Which of 8 films that contain oxygen has an electron affinity of 4.47 eV, within 0.04 eV? We calculate the electron affinity one candidate at a time with PBE in VASP. A relaxation with LDA provides the crystal structures for these calculations.

Earlier calculations provide the band gap of each candidate, listed below.

```
candidate      crystal structure                     film  band gap (eV)
Ta2O5(010)                  Cmmm                   12.9 Å           0.98
TaNO(001)                 P2_1/c                    5.1 Å           1.97
NaNbO3(11-20)                R3c                   10.8 Å           2.66
HfTiO4(100)                I-4m2                    7.7 Å           3.11
Ga3InO6(100)                   –  12 Å, In at the surface           2.32
MgV2O6(110)                 C2/m                   12.7 Å           2.54
NaCNO(11-20)                 R3m                    5.2 Å           4.40
LiNbO3(11-20)                R3c                   10.1 Å           3.17
```

For films that contain oxygen, earlier results show that the electron affinity mostly falls as the band gap rises, with a larger band gap giving a smaller electron affinity. This steers the search.

The first candidate is NaCNO(11-20), and its electron affinity comes out at 1.49 eV. Too low. We therefore turn to TaNO(001), whose band gap is smaller at 1.97 eV, and obtain 4.86 eV. A linear estimate from the last two results suggests a band gap of roughly 2.25 eV. The closest remaining candidate is Ga3InO6(100), with 2.32 eV, whose calculation yielded 4.24 eV. The search ends without a match. The results so far and the rule that guides the search place the wanted crystal at a band gap between 1.97 eV and 2.32 eV, but none of the untried candidates falls in that range. The closest result is that of Ga3InO6(100), at 4.24 eV.